# Screening crystals that contain nitrogen for a given Debye temperature

Which of 13 crystals that contain nitrogen has a Debye temperature of 277 K, within 40 K? The Debye temperature is calculated with GFN1-xTB in tblite 0.8.0, one candidate at a time. Known beforehand for all candidates is the mean atomic mass, given here:

| candidate | structure | mean atomic mass (u) |
|---|---|---|
| B6AsN5 | Cm | 17.48 |
| Ti3CN2 | Immm | 30.60 |
| Al4AsP2N | Pm | 32.35 |
| Ga3SbN4 | Pm | 48.37 |
| B4PN3 | Pmm2 | 14.53 |
| Al2Ga6As7N | P3m1 | 63.17 |
| B2AsN | P-4m2 | 27.64 |
| Ga3InSbN3 | Pmm2 | 60.97 |
| B2PN | P3m1 | 16.65 |
| Si5PbN8 | I-4 | 32.83 |
| B7As2P3N2 | Imm2 | 24.75 |
| HfSi5N8 | I-4 | 30.78 |
| In4AsP2N | P-42m | 76.27 |

Among crystals that contain nitrogen, a higher mean atomic mass has mostly gone with a lower Debye temperature in earlier results. The search uses this as a guide.

1. The calculation for HfSi5N8 comes first and yields 568 K.
2. The value is too high. The candidate Ga3SbN4 has a higher mean atomic mass, 48.37 u, and its result is 339 K.
3. Above target, so the next candidate is Ga3InSbN3, with a higher mean atomic mass of 60.97 u. It gives 326 K.
4. Since the value is above the target, the search moves to a higher mean atomic mass. Al2Ga6As7N, at 63.17 u, yields 285 K.

The crystal meets the criterion, so no further candidate is needed. Total: four runs.